## Adjusting biaxial strain in the (010) plane to obtain a given band gap for Cs3Rb2KBr3Cl3 (Cmm2)

This section determines the biaxial strain in the (010) plane at which Cs3Rb2KBr3Cl3 (Cmm2) attains a band gap of 3.99 eV, within 0.01 eV, using PW91 calculations carried out in GPAW 26.7.0. For the structures themselves, a prior relaxation with PBE was used. Calculations are available at 0, +1.2, +2.4 and +3.6 % and at no other settings.

We begin at 0 %, where the calculation yields 4.13 eV.
Too high a value from the first run, made at the end of the available range, leaves only one direction open. The next run therefore uses +1.2 % and gives 4.06 eV.
According to a straight line through the two most recent results, the target lies at about +2.4 %. Since the nearest setting available is +2.4 %, the next run is made there and gives 3.99 eV.
Since this falls within the tolerance, the search is complete.